**Exercise: the biaxial strain in the (0001) plane that gives CoPdSe2 (R-3m) a chosen density**

Exercise: at which biaxial strain in the (0001) plane does the density of CoPdSe2 (R-3m) reach 7.08 g/cm³, within 0.03 g/cm³? Calculations with PET-OMat-S in UPET answer this. Runs are possible only at -2.4, -1.2, 0, +1.2 and +2.4 %.

A first run at −2.4 % yields 7.48 g/cm³. The value is too high. We know that stretching a crystal usually lowers its density, so −1.2 % is the setting to try, and it yields 7.35 g/cm³. By a straight line through the last two runs, the target lies at about +1.3 %. Running +1.2 %, the closest available, yields 7.10 g/cm³. This lies within the tolerance, so the search ends after three runs.

All runs described above appear in the table below, in the sequence in which they were carried out.

| strain (%) | density (g/cm³) |
|---|---|
| −2.4 | 7.48 |
| −1.2 | 7.35 |
| 1.2 | 7.10 |